**Searching crystals of space group P-4m2 for the desired maximum zone-centre phonon frequency without LO shift**

Which of 14 crystals of space group P-4m2 has a maximum zone-centre phonon frequency without LO shift of 186.6 cm⁻¹, within 20.0 cm⁻¹? The candidates were calculated one at a time with MACE-MPA-0+D3(BJ) in MACE to answer this. Each candidate's mean atomic mass, available before the search, appears in the table below.

```
candidate      mean atomic mass (u)
NaTiCuN2                         32
Zr2Hf4SiGeO16                    52
Zr2HfSiO8                        43
Ga2SbP                           73
Zn2TeSe                          84
HfGeO4                           53
AlBiSb2                         120
HgZnTe2                         130
HfVO4                            49
RbTiCuN2                         45
GaIn3Bi2As2                     123
KTiCuN2                          36
LuTaO4                           70
YInN2                            58
```

The choice of candidates was guided by a trend seen earlier for crystals of space group P-4m2: where the mean atomic mass is higher, the maximum zone-centre phonon frequency without LO shift is mostly lower. Starting with Zr2Hf4SiGeO16, the calculation yields 930.1 cm⁻¹. To bring the value down, the search moves to a higher mean atomic mass and takes HgZnTe2 (130 u), which gives 167.3 cm⁻¹. This is the crystal that was sought, and the search ends here.